This search looks for a band gap of 2.126 eV, within 0.100 eV, among 14 crystals that contain indium, calculating one candidate at a time with LAK in VASP. All calculations use structures previously relaxed with PBEsol. Known mean atomic masses of the candidates:

| candidate | structure | mean atomic mass (u) |
|---|---|---|
| InSb | zinc blende | 118.3 |
| In2CuSbS2 | I-4m2 | 79.8 |
| CuInS2 | Ama2 | 60.6 |
| Sc2Al3InN6 | P31m | 30.8 |
| Y2Sc3InN6 | Cm | 42.6 |
| Ga2InSb2P | Imm2 | 88.1 |
| YGaInSb3 | C2/m | 106.5 |
| In2PN | R3m | 68.7 |
| Y2AlIn2N5 | R-3m | 50.4 |
| Ga2In3As3P2 | Imm2 | 77.1 |
| Al3InAs2P2 | I2_12_12_1 | 50.9 |
| Ga2InSb2As | P3m1 | 95.5 |
| Y3Sc2In3O12 | R3 | 44.7 |
| Ga3In4AsP6 | R3m | 66.4 |

The choice draws on earlier results for crystals that contain indium: there, a higher mean atomic mass usually comes with a smaller band gap.

1. The first candidate is Al3InAs2P2, with a band gap of 2.000 eV.
2. Below the target. Next is Y2AlIn2N5, whose mean atomic mass is lower at 50.4 u, giving 2.164 eV.

With this result, the crystal sought is found after two runs.